This entry records the search for a crystal, among 10 crystals of space group P-3m1, with an elastic constant C11 of 272.6 GPa, within 7.0 GPa. The elastic constant C11 is calculated with PBEsol in VASP, one candidate at a time. The mean nearest-neighbour distance of each candidate is known from earlier calculations and is listed below.

```
candidate   mean nearest-neighbour distance (Å)
Ce2SnO6                                   2.252
Cd3Se2S                                   2.770
Al2Ni                                     2.453
CsAu3Se2                                  2.655
AlGaCu2O4                                 1.875
Sr3ZrTi2O9                                2.118
Y2O3                                      2.257
Lu2O3                                     2.215
Lu2SeO2                                   2.336
La2S3                                     2.848
```

Among crystals of space group P-3m1, earlier results indicate that a larger mean nearest-neighbour distance mostly goes with a lower elastic constant C11. The choice of candidates follows this trend.

The initial calculation, for CsAu3Se2, returns 28.0 GPa. With the value too low, Sr3ZrTi2O9 is chosen next for its smaller mean nearest-neighbour distance of 2.118 Å. The calculation returns 312.2 GPa. From the last two results, a linear estimate suggests a mean nearest-neighbour distance of about 2.193 Å. The nearest candidate still available is Lu2O3, with a mean nearest-neighbour distance of 2.215 Å. It returns 272.3 GPa. The deviation from the target is within the tolerance, which identifies this crystal as the one sought.